Question: which of 11 crystals of four elements has a mean nearest-neighbour distance of 2.037 Å, within 0.020 Å? Mean nearest-neighbour distance was calculated one candidate at a time with HSE06 in VASP. Known beforehand for each candidate is its mean atomic mass:

| candidate | structure | mean atomic mass (u) |
|---|---|---|
| ZnCu2GeS4 | Aem2 | 49.2 |
| Ba4BiPSe | I4mm | 124.0 |
| ZnHgSeS | P3m1 | 94.3 |
| ZnAlSeN | R3m | 46.3 |
| Hf2SiGeO8 | I-4m2 | 48.8 |
| LaAlAg2O4 | C2/m | 55.7 |
| Al2Ga4As3P3 | P3m1 | 54.2 |
| BaLiCuO2 | P-4m2 | 48.0 |
| Ba2BiAsO6 | Fm-3m | 65.5 |
| KNaNb2O6 | P4/mmm | 34.4 |
| Ca2LuRuO6 | C2/m | 45.2 |

In crystals of four elements, the mean atomic mass and mean nearest-neighbour distance have mostly moved together in earlier results: a higher mean atomic mass, a larger mean nearest-neighbour distance. That is used to pick the next candidate. Starting with ZnAlSeN, the mean nearest-neighbour distance comes out as 2.093 Å. That is above target. Next is Ca2LuRuO6, with a lower mean atomic mass of 45.2 u. Result: 2.044 Å. That is close enough to 2.037 Å to be within the tolerance, so this crystal is the one sought.